We sought the pressure at which the change in volume per atom of Sc4S3O3 (P2/m) reaches -6.53 % to within 0.50 %, using r2SCAN+D3(BJ) calculations in the unnamed plane-wave code. Runs are available at 4, 8, 12 and 16 GPa and at no other settings.

The first calculation, at 4 GPa, gave -3.64 %. An extreme setting was used for the first run, and its value exceeded the target. The remaining candidates therefore all lay to one side of it. Moving to 8 GPa gave -6.69 %.

With this value inside the tolerance, the search was concluded. An interpolation between the runs indicates that -6.53 % itself would be obtained at roughly 7.79 GPa.